The goal is a minimum direct gap of 2.335 eV, within 0.200 eV, among 15 crystals of four elements. We calculate candidates one by one with PBE0 in VASP. All structures come from a prior relaxation with PBEsol.

The table lists the mean atomic mass of each candidate, which is already known.

```
candidate     structure  mean atomic mass (u)
AlGa4As4P         I-4m2                 63.65
Ti2SnPbO6        P4/mmm                 51.76
Ba2ZrTiO6          Amm2                 50.97
LiZr2BiSe6         Pmm2                 87.22
Ca6As2Br3Cl3      P-4m2                 52.60
LaScSi2O7            C2                 32.00
MgHg3Se2S2          R3m                106.02
Ca2TaBiO6        P2_1/c                 56.61
Mg2SiSnN4           I-4                 31.43
Zn3Cd2Se2S3         R3m                 67.51
YAlAg2H8            I-4                 28.31
Li2VBiO6             R3                 36.98
ScTaPb2O6         Fm-3m                 73.63
MgCd3Se2S2          R3m                 72.95
Sr2TiSnO6         Fm-3m                 43.78
```

For crystals of four elements, earlier results link a higher mean atomic mass to a smaller minimum direct gap in most cases, and we pick candidates accordingly.

First comes Li2VBiO6, with a result of 3.321 eV.

The result is too high. Next comes Ba2ZrTiO6, whose mean atomic mass is higher at 50.97 u, and it yields 5.346 eV.

The result for Ba2ZrTiO6 runs against the rule of thumb, so other factors besides the mean atomic mass play a part. We need a lower result, so we take LiZr2BiSe6, with a higher mean atomic mass of 87.22 u. The calculation gives 2.386 eV.

The search therefore ends with this crystal as the one we are looking for.